## Selecting from crystals that contain oxygen by band gap

The task is to find, among 11 crystals that contain oxygen, a crystal whose band gap is 3.848 eV to within 0.100 eV. Candidates are computed one by one with HSE06@PBE in GPAW. Before these calculations, the structures were relaxed using r2SCAN, which is not the method used for the values here.

As a guide, the following table lists the mean atomic mass of each candidate, which is known beforehand.

| candidate | mean atomic mass (u) |
|---|---|
| GaAg2BiO4 (P-3m1) | 69.80 |
| Li3Al2GaO6 (C2/m) | 20.04 |
| RbNaO2 (Pmmn) | 35.11 |
| NaLaZr2O6 (P4/mmm) | 44.03 |
| RbZnCO3F (P-6m2) | 32.84 |
| Ca2SiO4 (P6_3mc) | 24.61 |
| NaNbO3 (Cmcm) | 32.78 |
| RbO (P-62m) | 50.73 |
| SiGeSO3 (P1) | 30.13 |
| NbPb2SbO6 (Pmm2) | 72.51 |
| Ca5ZnO6 (P-6m2) | 30.15 |

In earlier results for crystals that contain oxygen, candidates with a higher mean atomic mass have mostly had a smaller band gap, which points the search in a useful direction. The search begins with NaLaZr2O6, which gives 5.002 eV. The result lies above the target. We therefore move to RbO, with a higher mean atomic mass of 50.73 u, and obtain 3.853 eV. Since the result lies within the tolerance, this is the crystal sought and no further candidates need checking.